At which strain along [11-20] under uniaxial stress does the density of GaInSb2 (P3m1) reach 5.599 g/cm³, within 0.004 g/cm³? Calculations with PBEsol in VASP answer this. Each run must use one of the following settings: -1, 0, +1 and +2 %.

At 0 %, the first calculation gives 5.629 g/cm³.
The current value is too high. Since stretching a crystal usually lowers its density, the next run uses +1 %, which gives 5.601 g/cm³.
With this result inside the tolerance, the search for 5.599 g/cm³ is complete.